Which of these 9 crystals of space group F222 has a density of 8.332 g/cm³, within 0.100 g/cm³? We find out by calculating density for one candidate after another with PBE in the unnamed code. Here's the mean atomic mass of each candidate, which we already know:

| candidate | mean atomic mass (u) |
|---|---|
| HfTiSi4 | 56.45 |
| TiTaSi4 | 56.86 |
| ZnCdAs4 | 79.58 |
| Sc2Ta2GaAs | 99.41 |
| Pd2Si3Ge | 61.62 |
| TiVSi2Ge2 | 50.04 |
| TiTaSi2Ge2 | 71.71 |
| TiNbSi2Ge2 | 57.03 |
| ZrTiSi4 | 41.91 |

For crystals of space group F222, a higher mean atomic mass has mostly gone with a higher density in earlier results, so that's a useful guide here.

1. We start with ZrTiSi4, and its density comes out at 4.489 g/cm³.
2. This is too low. A crystal with a higher mean atomic mass is next. This is Sc2Ta2GaAs, with a mean atomic mass of 99.41 u. It gives 9.036 g/cm³.
3. Fitting a straight line through the last two results, we'd want a mean atomic mass of roughly 90.51 u. ZnCdAs4 comes closest among the rest at 79.58 u. It gives 5.480 g/cm³.

Think of it as a window on mean atomic mass, from 79.58 u up to 99.41 u. The results so far, together with the rule behind the search, say the crystal for 8.332 g/cm³ belongs in there. No candidate we still have untried is inside the window. Sc2Ta2GaAs is the closest, with 9.036 g/cm³.